Calculations with SevenNet-l3i5 in SevenNet were used to establish the biaxial strain in the (001) plane at which Hf2Ge (I4/mcm) attained a density of 11.987 g/cm³, with a tolerance of 0.020 g/cm³. The grid of settings comprised -0.75, 0, +0.75 and +1.5 % only.

The search began at 0 %, where the value was 12.227 g/cm³. The value obtained so far was too high. Since stretching a crystal usually lowers its density, the next run used +1.5 %, which gave 11.996 g/cm³. With this result inside the tolerance, the search ended.